Which of 12 crystals that contain chlorine has a Debye temperature of 207.97 K, within 10.00 K? I worked through them one at a time with PET-MAD-S 1.6 calculations in UPET. Here is the volume per atom for each candidate, taken from earlier calculations:

```
candidate	volume per atom (Å³)
LiCuBrCl (P3m1)	21.4
Cs2WCl6 (Fm-3m)	29.8
BaMgCl2F2 (Cm)	21.2
Cd2AsCl (R3m)	29.3
LiScNCl (R3m)	14.1
Li2ClF (P4/mmm)	12.9
CsRbCl2 (R-3m)	39.3
CsK3Cl4 (Pm-3m)	34.9
Ba2AuClO2 (R-3m)	26.2
Rb2PtCl6 (Fm-3m)	27.8
LiCl (rock salt)	16.8
Ca3PCl3 (Pm-3m)	26.3
```

Earlier results for crystals that contain chlorine suggest that the Debye temperature is mostly lower when the volume per atom is larger. That guided my choice.

I began with LiScNCl. Its Debye temperature comes out at 531.35 K. This is too high, so a crystal with a larger volume per atom is next: Cs2WCl6, with 29.8 Å³. It gives 145.93 K. A linear estimate from the last two results gives a volume per atom of roughly 27.3 Å³, so I went with Rb2PtCl6 (27.8 Å³), the closest left, and got 155.44 K. Fitting a straight line to the last two results, the target should be at a volume per atom of roughly 16.8 Å³. The closest remaining candidate is LiCl (16.8 Å³), which gives 426.26 K. Linearly, the last two results point to a volume per atom of about 25.7 Å³. The nearest remaining crystal is Ba2AuClO2 with 26.2 Å³. It comes out at 171.98 K. The value is too low, so LiCuBrCl is tried next for its smaller volume per atom of 21.4 Å³. It gives 199.68 K. That matches 207.97 K, so this is the crystal I was after, found in six runs.